The aim is to find the share of Zn replaced by Hg at which the volume per atom of ZnSe (zinc blende) equals 25.988 Å³, within a tolerance of 0.300 Å³. The calculations use Stillinger-Weber in LAMMPS. The set of settings at which calculations were possible is limited to 0, 25, 50, 75 and 100 %.

At 25 %, the initial run yields 23.982 Å³. The value lies below the target. To establish the direction in which to proceed, a second run is made at 50 %, with the result 25.320 Å³. The last step moved the value in the right direction but not far enough, so the next calculation goes further, to 75 %. It gives 26.735 Å³. No setting satisfies the requirement. The target, 25.988 Å³, falls between the results obtained with the neighbouring settings 50 % and 75 %, and neither is within the tolerance. Setting 50 % comes nearest, with 25.320 Å³. Interpolating linearly between the two gives approximately 62 %.

The following table gathers the runs described in this section, listed in the order in which they were performed.

| share replaced (%) | volume per atom (Å³) |
|---|---|
| 25 | 23.982 |
| 50 | 25.320 |
| 75 | 26.735 |